For Si3Ge (R3m), we look for the biaxial strain in the (0001) plane that gives a density of 3.08 g/cm³ within 0.01 g/cm³, using Tersoff calculations in LAMMPS. Runs are possible only at 0, +1.5, +3 and +4.5 %, and the search therefore stays within this set.

We start at +4.5 % and obtain 2.95 g/cm³. The current value is too low. Since stretching a crystal usually lowers its density, the search moves to +3 %, which gives 3.02 g/cm³.

A linear estimate from the last two runs places the target near +1.7 %. We run at +1.5 %, the closest setting available, and obtain 3.08 g/cm³. That meets the tolerance, so no further run is needed.